**Finding the share of Ca replaced by Mg that gives Ca3P2O8 (R-3m) its desired mean nearest-neighbour distance**

The aim here is to find the share of Ca replaced by Mg at which Ca3P2O8 (R-3m) attains a mean nearest-neighbour distance of 1.652 Å, to within 0.003 Å. The answer comes from calculations with PBEsol, run in GPAW. Calculations are available only at the following settings: 0, 33.3, 66.7 and 100 %.

A first calculation at 0 % yields 1.723 Å. With the extreme setting of the first run giving too high a result, every remaining candidate lay on a single side of it. Of these, 33.3 % was tried next, and the calculation returned 1.695 Å. A straight line through the previous two results meets the target at approximately 84 %. Running at the nearest available setting, 100 %, gives 1.654 Å. That is close enough to the target of 1.652 Å, so the search stops after three runs.